Finding the shear strain between [1-100] and [11-20] that gives GaAlSb2 (R3m) a set mean nearest-neighbour distance

We want the shear strain between [1-100] and [11-20] at which the mean nearest-neighbour distance of GaAlSb2 (R3m) reaches 2.6469 Å, within 0.0005 Å. PBEsol calculations in the unnamed code answer this. Only a fixed set of settings is available: 0, +1.12, +2.25 and +3.38 %.

We start at 0 %. The result is 2.6524 Å.
The first run used a setting at one end of the range and gave a value that is too high. Only settings on one side remain. The next run therefore uses +2.25 %, which gives 2.6470 Å.
This is close enough. We end the search here.